Finding the strain along [100] under uniaxial stress that gives GaInSeS (Pm) a target minimum direct gap

Here we search for the strain along [100] under uniaxial stress that brings the minimum direct gap of GaInSeS (Pm) to 0.60 eV within 0.01 eV, using PBE+D3(BJ) in GPAW 26.7.0. Only -0.75, 0, +0.75 and +1.5 % can be chosen as settings for a run.

The first run, at 0 %, gives 0.71 eV. We are above the target and need a second point to find the direction. At +0.75 % the result is 0.66 eV. Drawing a straight line through the last two points, we expect the target at about +1.65 %. At +1.5 %, the nearest setting we can use, the result is 0.60 eV. Since this lies within the tolerance, we stop here.

The table below lists every run described above, in the order in which it was made.

```
strain (%)  minimum direct gap (eV)
0                              0.71
0.75                           0.66
1.5                            0.60
```